Strain along [111] under uniaxial stress needed to reach a target density in PtSn2 (fluorite)

Using r2SCAN in the unnamed code, we determine at which strain along [111] under uniaxial stress the density of PtSn2 (fluorite) comes to 10.54 g/cm³, within 0.01 g/cm³. Calculations are available only at the following settings: -3, -1.5, 0, +1.5 and +3 %.

The first run, at +1.5 %, gives 10.51 g/cm³. The value so far is too low. Since stretching a crystal usually lowers its density, the next setting to try is 0 %, which gives 10.54 g/cm³. Since this lies within the tolerance, the search is finished.